**Setting the density of states near the Fermi level of TaSi2 (I4/mmm) through adjustment of the thickness of a film with (001) faces**

For TaSi2 (I4/mmm), the thickness of a film with (001) faces is sought at which the density of states near the Fermi level equals 0.381 states/eV per atom within 0.020 states/eV per atom. The search uses PBEsol as implemented in the unnamed plane-wave code. The set of permitted settings is limited to 4.1, 8.2, 12.2 and 16.3 Å, and any run must use one of these.

Run one is made at 12.2 Å and gives 0.328 states/eV per atom.

The value is too low. With only one point there is no indication of direction, so a second run follows at 8.2 Å, giving 0.383 states/eV per atom.

That lies within tolerance of the target of 0.381 states/eV per atom, and the search stops after two runs.